Here we search for the biaxial strain in the (001) plane at which the minimum direct gap of SiO2 (rutile) equals 7.42 eV to within 0.03 eV, using G0W0@LDA in ABINIT. The geometries come from an earlier relaxation with PBE. We can only run the calculation at -2, -1, 0, +1 and +2 %.

At 0 %, the first run gives 7.66 eV. We are above the target but do not yet know which way to go, so we also run at -2 %. That gives 8.04 eV.

The linear estimate from the last two runs is about +1.3 %. The nearest setting we can use is +1 %, and it gives 7.49 eV. The direction was right, the distance too short. A run further along at +2 % gives 7.33 eV. No available setting meets the target. The neighbouring settings +1 % and +2 % bracket 7.42 eV, yet both miss the tolerance. Of the two, +1 % comes closest at 7.49 eV, and linear interpolation puts the target at about +1.4 %.